Finding the strain along [100] under uniaxial stress that gives Al3Ga3Sb2As3P (Cm) a chosen mean nearest-neighbour distance

This search looks for the strain along [100] under uniaxial stress that gives Al3Ga3Sb2As3P (Cm) a mean nearest-neighbour distance of 2.455 Å, to within 0.001 Å. Each run is a PET-MAD-S 1.6+D3(BJ) calculation in UPET. The possible settings are -3, -1.5, 0, +1.5 and +3 %. Values between them were not calculated.

The first run, at +1.5 %, gives 2.450 Å.

So far the value was too low. The search moved to +3 % because stretching a crystal usually moves its atoms apart. This run gave 2.455 Å.

The result lies within the tolerance. No further runs were needed.